# Which of the crystals that contain magnesium has the wanted transverse speed of sound?

This example searches among 12 crystals that contain magnesium. The goal is a transverse speed of sound of 2.40 km/s, within 0.10 km/s. Each run calculates one candidate with PBEsol in VASP.

From earlier calculations, each candidate has a known mean nearest-neighbour distance. The table gives them.

\begin{tabular}{lrr}
\hline
candidate & structure & mean nearest-neighbour distance (Å) \\
\hline
Mg4ZnHgAs4 & P3m1 & 2.67 \\
MgAl4PbO8 & F-43m & 1.97 \\
Mg2Hg2SeS3 & Fmm2 & 2.49 \\
Rb2MgF4 & I4/mmm & 2.24 \\
MgSc4ZnO8 & F-43m & 2.04 \\
Mg6TeSe5 & P31m & 2.59 \\
Mg3HgSe2S2 & Pmm2 & 2.50 \\
Mg2TeSe & Cm & 2.63 \\
MgTiO3 & cubic perovskite & 2.06 \\
Mg2ZnCdSO3 & Pm & 2.04 \\
MgAlSe2I & P2/m & 2.59 \\
MgSnB2O6 & R-3 & 1.52 \\
\hline
\end{tabular}

Among crystals that contain magnesium, a larger mean nearest-neighbour distance mostly goes with a lower transverse speed of sound. This is known from earlier results, and it guides our choice.

1. For Mg4ZnHgAs4, the first candidate, we get 2.22 km/s.
2. This is too low. So we pick a crystal with a smaller mean nearest-neighbour distance: Mg2TeSe, with 2.63 Å. It gives 1.86 km/s.
3. For Mg2TeSe the value moved the wrong way. The rule of thumb fails here. The mean nearest-neighbour distance alone does not decide the result. We continue. We are too low. A crystal with a smaller mean nearest-neighbour distance should help. Mg2Hg2SeS3 has 2.49 Å and gives 1.75 km/s.
4. The value for Mg2Hg2SeS3 went away from the target. The mean nearest-neighbour distance is clearly not the only factor. The search continues. We are too low. A crystal with a smaller mean nearest-neighbour distance should help. Rb2MgF4 has 2.24 Å and gives 2.38 km/s.

So this is the crystal we wanted. The search took four runs.